## Searching crystals that contain scandium for a desired formation energy

The question here is which of 13 crystals that contain scandium has a formation energy of -0.5880 eV/atom to within 0.0600 eV/atom. We calculate the formation energy candidate by candidate with PBE, using VASP.

The mean atomic mass is already known for every candidate and is listed below.

\begin{tabular}{lrr}
\hline
candidate & structure & mean atomic mass (u) \\
\hline
Sc2GeTe4 & I-4m2 & 96 \\
NaScAg2P2 & P-62m & 58 \\
ScAlIn2N4 & P2/c & 45 \\
YSc2N3 & Immm & 37 \\
MgScAg2 & Heusler & 71 \\
Sc2TaAsN4 & P-6m2 & 50 \\
Sc2ZnN2F2 & F-43m & 32 \\
Sc2GaBi3 & P-6m2 & 131 \\
ScInSn2 & Heusler & 99 \\
Sc2CrFeB4 & Pmmn & 30 \\
Li2ScVRh4 & R-3m & 65 \\
Sr2ScTaO6 & Pmm2 & 50 \\
Y3Sc2InN6 & P3m1 & 46 \\
\hline
\end{tabular}

Among crystals that contain scandium, a higher mean atomic mass has mostly gone together with a higher formation energy in earlier results. This trend guides which candidate we try next.

The search starts with MgScAg2, which gives -0.2904 eV/atom. This is too high, so we turn to a crystal with a lower mean atomic mass: Li2ScVRh4, whose mean atomic mass is 65 u. It gives -0.4910 eV/atom. To bring the result down, we pick a crystal with a lower mean atomic mass, namely Sc2TaAsN4 (50 u), and obtain -0.9746 eV/atom. Drawing a straight line through the last two points, we expect the target at a mean atomic mass of roughly 62 u. NaScAg2P2, at 58 u, is the nearest of those remaining and gives -0.5528 eV/atom. This is within the tolerance of the target value, so this crystal is the one we were looking for, found after four runs.